For SrTiO3 (I4/m), we want the biaxial strain in the (001) plane at which its strain normal to the plane equals −0.5 % within 0.1 %. Runs with PBEsol in Quantum ESPRESSO 7.5 settle this. Only the settings -2, -1, +1 and +2 % were available for the calculations.

We start at −2 %, which gives 1.1 %. The value so far is too high. Since a crystal that is stretched in a plane usually gets thinner across it, the next setting should lie on the side that corrects this, so we try +1 %, which gives −0.5 %. The result is within the tolerance, so the search is complete after two runs in total.